# Searching crystals of space group C2/m for a target mean nearest-neighbour distance

Among 14 crystals of space group C2/m, the aim is to find one whose mean nearest-neighbour distance equals 2.623 Å to within 0.020 Å. Candidates are calculated one after another with r2SCAN+rVV10 in the unnamed plane-wave code. The following table gives the known mean atomic mass of every candidate.

| candidate | mean atomic mass (u) |
|---|---|
| PtSnSe2S2 | 89.3 |
| As4Te3S3 | 77.9 |
| Sc6BN7 | 27.0 |
| Ti2TaS6 | 52.1 |
| Sc6GaN7 | 31.3 |
| SiGePb | 102.6 |
| AlBr3 | 66.7 |
| Ta8Nb2Ge5 | 133.1 |
| Li2TaNbO6 | 38.4 |
| Mg4ZrHfO8 | 35.4 |
| HfSeS | 96.5 |
| PtWSe2S2 | 100.2 |
| AlGa6N7 | 38.8 |
| Sc6AlN7 | 28.2 |

Within crystals of space group C2/m, earlier results link a higher mean atomic mass to a larger mean nearest-neighbour distance in most cases. The candidates are chosen accordingly.

The first candidate is PtWSe2S2, with a mean nearest-neighbour distance of 2.441 Å. Too low a value calls for a higher mean atomic mass, so Ta8Nb2Ge5 (133.1 u) follows. It gives 2.615 Å. The crystal therefore meets the requirement, and no further candidate is examined.